## Solution: choosing among crystals that contain phosphorus by isotopically pure lattice thermal conductivity at 300 K

Using PET-MAD-S 1.6 in UPET, we calculate the isotopically pure lattice thermal conductivity at 300 K of 14 crystals that contain phosphorus one by one until we find an isotopically pure lattice thermal conductivity at 300 K of 54.46 W/(m K) within 2.00 W/(m K).

The mean atomic mass is already known for every candidate and is listed below.

| candidate | mean atomic mass (u) |
|---|---|
| In5Sb3P2 (R3m) | 100.1 |
| AlInBP3 (Cm) | 40.9 |
| GaAlP2 (R3m) | 39.7 |
| Al3P2N (Imm2) | 26.2 |
| In5As3P2 (R3m) | 86.1 |
| AlInP2 (P-4m2) | 50.9 |
| In6SbAs3P2 (P3m1) | 91.4 |
| Ga2InSb2P (P3m1) | 88.1 |
| Al5Sb3P2 (R3m) | 56.2 |
| Ga2InAsP2 (I-4m2) | 65.2 |
| Al2BSbP2 (P3m1) | 41.4 |
| GaIn5P6 (P3m1) | 69.1 |
| Al2Ga2InP5 (Imm2) | 46.3 |
| AlIn2AsP2 (P3m1) | 65.6 |

What we know from crystals that contain phosphorus is that a higher mean atomic mass tends to come with a lower isotopically pure lattice thermal conductivity at 300 K. The choice of candidates follows from this.

The first calculation, for In6SbAs3P2, gives 11.45 W/(m K). With the value too low, the next choice is GaAlP2, which has a lower mean atomic mass of 39.7 u and gives 53.49 W/(m K). This is the crystal that meets the target of 54.46 W/(m K), so the search is complete.